For WSi2 (I4/mmm), the question is which share of Si replaced by Ge yields a lattice parameter b of 4.68 Å, within 0.01 Å. The answer is sought through r2SCAN calculations performed with the unnamed code. Results can be obtained at 0, 12.5, 62.5, 87.5 and 100 %. Intermediate or additional settings are not available.

The run at 100 % returns 4.70 Å. An extreme setting was used for the first run, and the resulting value exceeded the target. The remaining settings all lie on one side of it. Of these, 62.5 % came next and gave 4.64 Å. On a linear estimate from the last two runs, about 87 % is required. The run at 87.5 %, closest to this, gives 4.68 Å. With this result inside the tolerance, the search stops.